The task was to find a crystal with a refractive index of 2.44, within 0.04, among 9 crystals of three elements. Calculations used PBE in the unnamed code, one crystal after another.

The table shows the band gap of the candidates, as found in earlier calculations.

| candidate | structure | band gap (eV) |
|---|---|---|
| AlGa2N3 | R3 | 2.405 |
| Ge3SnF8 | C2 | 3.821 |
| AgNO3 | R-3c | 1.759 |
| ScGa2N3 | Cm | 2.036 |
| SnPbO3 | cubic perovskite | 1.044 |
| In4BrCl3 | Cm | 1.359 |
| NaGaF4 | I-4m2 | 4.655 |
| ZrSiO4 | F-43m | 4.891 |
| KNbO3 | P4mm | 1.595 |

The choice followed earlier results for crystals of three elements. In these, the refractive index was mostly lower where the band gap was larger. We started with KNbO3. It gave 2.31. That was too low. So a crystal with a smaller band gap came next: SnPbO3, with 1.044 eV. It gave 2.51. The linear estimate gave a band gap of about 1.237 eV. In4BrCl3, at 1.359 eV, was the nearest candidate left. Its result was 2.44. The crystal matched the target. We stopped here.